Finding the pressure that gives Mg3BiAs2P (P-6m2) the right lattice parameter a

The question is which pressure gives Mg3BiAs2P (P-6m2) a lattice parameter a of 4.6274 Å, within a tolerance of 0.0030 Å. Each step is a calculation with PBEsol, carried out in VASP 6.6.1. Because runs can only be performed at 0, 0.5, 1, 1.5 and 2 GPa, the question comes down to choosing among these settings.

The search begins at 2 GPa, where the result is 4.5776 Å. It is known that pressure usually shortens the lattice parameters. Since the value found so far is too low, the search shifts accordingly to 1.5 GPa, where the result is 4.5928 Å. Fitting a straight line to the last two points puts the target near 0.36 GPa. At 0.5 GPa, the nearest setting available, the result is 4.6256 Å. This is within the tolerance of the target value, so no further runs are needed.